At which strain along [100] under uniaxial stress does the volume per atom of CdSnPbTe3 (Cm) come to 31.4 Å³, within 0.1 Å³? PBEsol calculations in VASP were used to find out. The available runs covered 0, +1.5, +3 and +4.5 %, and nothing in between or beyond.

The starting point was 0 %. The result was 30.5 Å³. Because stretching a crystal usually gives it more volume, and because the value so far was too low, the search continued with +3 %. This run gave 31.0 Å³. By linear estimate from the two latest runs, the target lay near +5.4 %. The next run used +4.5 % and gave 31.4 Å³. This was within the tolerance, and the search ended after three runs.